This entry looks for the share of Te replaced by S at which MgTe (rock salt) has a lattice parameter a of 5.65 Å, within 0.03 Å. The runs use PBEsol in VASP. The settings that can be computed are 0, 25, 50, 75 and 100 %.

The search starts at 75 %. The result there is 5.40 Å. The value lies below the target. A second point is needed. At 25 %, the result is 5.76 Å.

The next setting comes from a straight line through the last two runs, which gives about 40 %. The nearest available choice is 50 %. The run there gives 5.59 Å. The target of 5.65 Å is bracketed by 25 % and 50 %. These are adjacent settings. Neither result lies within the tolerance. 50 % gives the closest value, 5.59 Å. On a straight line between the two, the target is reached at about 41 %.